**Finding the strain along [1-100] under uniaxial stress that gives Al3Ga5N8 (P3m1) a chosen uniaxial stress**

The target is a uniaxial stress of 3.19 GPa for Al3Ga5N8 (P3m1), within 0.30 GPa, and the variable to adjust is the strain along [1-100] under uniaxial stress. Each run was a calculation with PET-MAD-S 1.6 in UPET 0.3.1. It should be said that runs could only be carried out at -1, -0.5, +0.5 and +1 %, and no intermediate settings were considered.

At -0.5 %, the first calculation gives -1.45 GPa. It is known that more stretching needs more tensile stress. As the result up to this point was too low, this pointed towards +0.5 %, which gave 1.62 GPa. A straight line through the last two runs reaches the target at about +1.01 %. The nearest available setting is +1 %, which gives 3.15 GPa. As this falls within the tolerance, no further runs were needed.

The following table brings together all of the runs, listed in the order they were completed.

| strain (%) | uniaxial stress (GPa) |
|---|---|
| -0.5 | -1.45 |
| 0.5 | 1.62 |
| 1 | 3.15 |